Which of these 11 films that contain nitrogen has an ionisation energy of 3.6 eV, within 0.1 eV? We calculate the ionisation energy one candidate at a time with PBEsol in the unnamed plane-wave code. Earlier calculations already give the mean nearest-neighbour distance of each candidate, listed below.

```
candidate	crystal structure	film	mean nearest-neighbour distance (Å)
Ca2VN3(001)	C2/c	11.5 Å	1.9647
CdGeN2(010)	Pna2_1	10.3 Å	1.9213
Mg3N2(11-20)	R-3c	10.8 Å	2.0539
AlGa2N3(110)	–	10 Å, Al at the surface	1.8774
GaInN2(010)	Cm	5.0 Å	1.9466
Al3GaP2N2(11-20)	P3m1	8.7 Å	2.0356
Ge3N4(0001)	P6_3/m	4.6 Å	1.7885
Sc4AlN5(100)	I4/m	3.5 Å	2.0400
Al2InAsN2(11-20)	P3m1	3.5 Å	1.9426
AlGaPN(11-20)	R3m	6.9 Å	1.9207
Al3InN4(11-20)	P3m1	4.8 Å	1.8653
```

Earlier results for films that contain nitrogen show that those with a larger mean nearest-neighbour distance mostly have a lower ionisation energy. We use this to guide the choice.

The search opens with GaInN2(010). Its ionisation energy is 5.4 eV. That is too high, so we moved to a crystal with a larger mean nearest-neighbour distance: Mg3N2(11-20), at 2.0539 Å. It gives 3.0 eV. From the last two points, a straight line suggests a mean nearest-neighbour distance of about 2.0271 Å. We picked Al3GaP2N2(11-20), the closest remaining candidate at 2.0356 Å, and got 5.1 eV. The value is too high, so we went for Sc4AlN5(100), which has a larger mean nearest-neighbour distance of 2.0400 Å. It gives 3.9 eV. Here is where things stand: no remaining candidate has a mean nearest-neighbour distance between 2.0400 Å and 2.0539 Å, which is the window the results and the search rule point to. The nearest value we found was 3.9 eV, for Sc4AlN5(100). That closes the search.